### Finding the shear strain between [0001] and [1-100] that gives Ga6AsP5 (P3m1) a target band gap

Runs with r2SCAN in the unnamed plane-wave code are used to find the shear strain between [0001] and [1-100] at which the band gap of Ga6AsP5 (P3m1) equals 1.235 eV within 0.009 eV. Calculations are available only at the following settings: 0, +2.25, +4.5 and +6.75 %.

Starting at 0 %, the run gives 1.420 eV.
Starting at an extreme setting gave a value above the target. The remaining candidates therefore all lie on one side, and +2.25 % is tried next. The result is 1.402 eV.
Moving further in the same direction, to +4.5 %, gives 1.345 eV.
Continuing in the same direction, the run at +6.75 % yields 1.230 eV.
Here the result meets the tolerance, and the search ends.